Search among 13 crystals that contain indium for a formation energy of −0.449 eV/atom, tolerance 0.010 eV/atom. Method: MACE-MPA-0 in MACE, one candidate per run.

Mean nearest-neighbour distance for each candidate, known from earlier calculations:

\begin{tabular}{lr}
\hline
candidate & mean nearest-neighbour distance (Å) \\
\hline
Al2In2AsP3 (Amm2) & 2.45 \\
Sc2AlInN4 (I4/mmm) & 2.16 \\
Ti2InFe4As (R-3m) & 2.44 \\
InCuAgPd3 (P3m1) & 2.71 \\
GaInTe2 (I222) & 2.91 \\
Ga2InSb2As (P3m1) & 2.66 \\
AlGaIn2N4 (P-42m) & 1.99 \\
AlIn4As5 (R3m) & 2.61 \\
In2FeS4 (spinel) & 2.42 \\
AlInSbAs (Pmn2\_1) & 2.58 \\
AlGa6InAs8 (Pm) & 2.49 \\
Ga2In4Sb5N (P3m1) & 2.60 \\
InAuO (P4\_222) & 2.14 \\
\hline
\end{tabular}

The choice follows a trend seen in earlier results. For crystals that contain indium, those with a larger mean nearest-neighbour distance mostly have a higher formation energy.

The first run is on Ti2InFe4As. It gives −0.195 eV/atom.

Too high. We choose Sc2AlInN4, with a smaller mean nearest-neighbour distance of 2.16 Å. It gives −1.116 eV/atom.

A straight line through the last two results puts the target at a mean nearest-neighbour distance of about 2.36 Å. Of those left, In2FeS4 comes nearest (2.42 Å). It gives −0.453 eV/atom.

The target was −0.449 eV/atom. This crystal meets it, so the search stops.